Which of 15 crystals of space group C2 has a density of 3.17 g/cm³, within 0.30 g/cm³, was determined by calculating the density of the candidates one by one with SevenNet-0 in SevenNet 0.13.0. The mean atomic mass of each candidate, which is already known, is listed in the following table.

<table>
<tr><th>candidate</th><th>mean atomic mass (u)</th></tr>
<tr><td>Zr3Hf2VN6</td><td>64</td></tr>
<tr><td>CdSi2GeO7</td><td>32</td></tr>
<tr><td>TiNbSi2Ge2</td><td>57</td></tr>
<tr><td>W2MoSiGe5</td><td>95</td></tr>
<tr><td>Li2Ga2TeO3</td><td>41</td></tr>
<tr><td>Zr3Hf2AlN6</td><td>62</td></tr>
<tr><td>Sr5Zr3Si8</td><td>59</td></tr>
<tr><td>CoNiCuRh</td><td>71</td></tr>
<tr><td>Si6GeSnO16</td><td>26</td></tr>
<tr><td>Li2Ga2TeS3</td><td>47</td></tr>
<tr><td>Li2Ga2TeSe3</td><td>65</td></tr>
<tr><td>SiGe3O8</td><td>31</td></tr>
<tr><td>LaYNb2O8</td><td>45</td></tr>
<tr><td>In6BiSbAs2P2</td><td>103</td></tr>
<tr><td>K6TaNbSe16</td><td>74</td></tr>
</table>

For crystals of space group C2, earlier results indicate that the density is mostly higher when the mean atomic mass is higher. This relation was applied in selecting the candidates. A value of 3.80 g/cm³ was obtained for the first candidate, Li2Ga2TeO3. The value being above the target, the next candidate was CdSi2GeO7, which has a lower mean atomic mass (32 u). It gave 4.74 g/cm³. Contrary to expectation, the value obtained for CdSi2GeO7 lies further from the target, showing that the mean atomic mass alone does not govern the outcome. The search was continued. As the value was too high, Si6GeSnO16 was taken next because of its lower mean atomic mass of 26 u. A value of 2.66 g/cm³ was obtained. A straight line through the last two results put the target at a mean atomic mass of about 27 u. Of the candidates left, SiGe3O8 came nearest, at 31 u, and gave 3.33 g/cm³. Since this result lies within the tolerance, the search was concluded with this crystal.